At which biaxial strain in the (0001) plane does Al2Ga3InSb6 (P31m) reach a band gap of 0.654 eV, within 0.020 eV? We settle this with HSE03 calculations done in VASP. The crystal structures were relaxed beforehand with PBEsol, a different method from the one used for these values. The setup allows runs at -2.4, -1.2, 0 and +1.2 % only, and nothing in between.

Our first calculation was done at 0 %. It gives 0.514 eV. That is too low, and one run does not tell us which way to go, so we made a second run at +1.2 %. It gives 0.371 eV. Taking a straight line through the last two runs, we expect the target near -1.2 %. The run at -1.2 %, the nearest setting available, gives 0.645 eV. The value is within the tolerance, and we stopped the search at this point, after three runs in total.

For reference, all of these runs are collected in the following table in the order they were carried out.

```
strain (%)  band gap (eV)
0                   0.514
1.2                 0.371
-1.2                0.645
```